## Finding the strain along [001] under uniaxial stress at which BaSrHf2O6 (P4/mmm) reaches a target mean nearest-neighbour distance

At which strain along [001] under uniaxial stress does the mean nearest-neighbour distance of BaSrHf2O6 (P4/mmm) reach 2.2258 Å, within 0.0010 Å? This question is answered by calculations with PBEsol in Quantum ESPRESSO 7.5. Only the settings -2, -1, 0, +1 and +2 % can be used in the calculations.

The first run, at +1 %, gives 2.2360 Å.

Because the current value is too high and stretching a crystal usually moves its atoms apart, the setting is moved accordingly. The run at 0 % gives 2.2289 Å.

The value moved toward the target without reaching it. Continuing in the same direction, -2 % gives 2.2151 Å.

Between -2 % and 0 % the value passes the target. The setting -1 % in this interval is tried next and yields 2.2220 Å.

Since -1 % and 0 % are neighbouring settings whose results bracket the target of 2.2258 Å, and neither result is within the tolerance, no available setting satisfies the condition. The nearest result is 2.2289 Å, obtained with 0 %. By linear interpolation the target corresponds to about -0.4 %.